RbMnF3 (cubic perovskite): finding the biaxial strain in the (001) plane that gives a chosen mean nearest-neighbour distance

At what biaxial strain in the (001) plane does the mean nearest-neighbour distance of RbMnF3 (cubic perovskite) reach 2.324 Å, within 0.001 Å? Calculations with CHGNet 0.3.0+D3(BJ) in the chgnet package answer this question. The settings open to calculation are 0, +0.8, +1.6 and +2.4 %.

The search starts at 0 %, where the value is 2.314 Å. The value so far is too low. It is known that stretching a crystal usually moves its atoms apart. The next setting is therefore +1.6 %, on the side this points to. It gives 2.320 Å. By a linear estimate, the target lies at about +2.67 %. The closest setting we can use is +2.4 %, which gives 2.324 Å. This meets the target of 2.324 Å within the tolerance. The search stops after three runs.